Goal: a volume per atom of 22.857 Å³ for CdZnS2 (Pm), within 0.030 Å³, by choosing the biaxial strain in the (001) plane. Method: PET-OMat-S, run in UPET 0.3.1. Runs are available only at -0.75, 0, +0.75 and +1.5 %.

First run: at 0 %, the result is 23.075 Å³. So far the value is too high. We know that stretching a crystal usually gives it more volume. The search therefore moves to -0.75 %. The result is 22.852 Å³. This meets the target within the tolerance. The search took two runs.